# Search over pressure for the band gap of Ga2SeS (P-6m2)

The pressure giving Ga2SeS (P-6m2) a band gap of 1.718 eV (within 0.010 eV) is sought. Each run uses HSEsol in the unnamed code. Input structures: relaxed with PBE+D3(BJ). Runs are available only at 0, 1, 2 and 3 GPa.

The first calculation, at 1 GPa, gives 1.803 eV.

To see which way to go from a value that is too high, run at 2 GPa. It gives 1.718 eV.

The result is close enough to 1.718 eV. Search ends.